Out of 9 crystals that contain phosphorus, one with a minimum direct gap of 1.495 eV is sought, within 0.050 eV. Each candidate is calculated in turn with revPBE in GPAW 26.7.0. Relaxation of the structures was done earlier, using PBE.

The table below gives the mean atomic mass of each candidate, known in advance.

| candidate | mean atomic mass (u) |
|---|---|
| Al2GaP3 (Cm) | 36.1 |
| Al5InP6 (Cm) | 36.3 |
| K2NaGaP2 (Ibam) | 38.8 |
| BaSrMg4P4 (P-3m1) | 44.6 |
| GaIn2P3 (Imm2) | 65.4 |
| Li2TaPO6 (R3) | 32.2 |
| Mg3Zn3P4 (P-43m) | 39.3 |
| Al5GaP6 (Cm) | 32.5 |
| AlInAsP (Pmm2) | 61.9 |

In crystals that contain phosphorus, as earlier results show, the minimum direct gap mostly falls as the mean atomic mass rises: a higher mean atomic mass goes with a smaller minimum direct gap. This guides the search.

For a start, AlInAsP is taken. Its minimum direct gap is 0.970 eV.

The value lies below the target, so the next candidate needs a lower mean atomic mass. Mg3Zn3P4, with 39.3 u, gives 0.835 eV.

The rule of thumb fails for Mg3Zn3P4, whose result moved away from the target. The mean atomic mass is only part of the picture. The search goes on. Since the value is too low, Li2TaPO6 is chosen next for its lower mean atomic mass, 32.2 u. It gives 3.931 eV.

By a linear estimate from the last two results, the target lies near a mean atomic mass of 37.8 u. The closest candidate left is K2NaGaP2 (38.8 u). It gives 1.491 eV.

This crystal is the one that was looked for, and the search ends after four runs.